Problem: find the share of Ge replaced by Li for which the distance to the site's neighbours of Ge2TeSe (sheet) is 2.730 Å, within 0.004 Å. Method: calculations with PBEsol, carried out in GPAW 26.7.0. Runs are possible at 0, 5.56, 12.5 and 25 % and at no other setting.

At 0 %, the first calculation gives 2.692 Å.

Next comes 5.56 %, which gives 2.719 Å. It is chosen because the first run, made at the extreme setting, gave a value that was too low, so only settings on the opposite side are left to try.

We are moving the right way but have not arrived yet, so we continue to 12.5 %. The result is 2.738 Å.

The closest result is the one for 12.5 %, at 2.738 Å, but it is still outside the tolerance. The target of 2.730 Å lies between the results for the neighbouring settings 5.56 % and 12.5 %, and a straight line between those two results reaches it at about 9.6 %.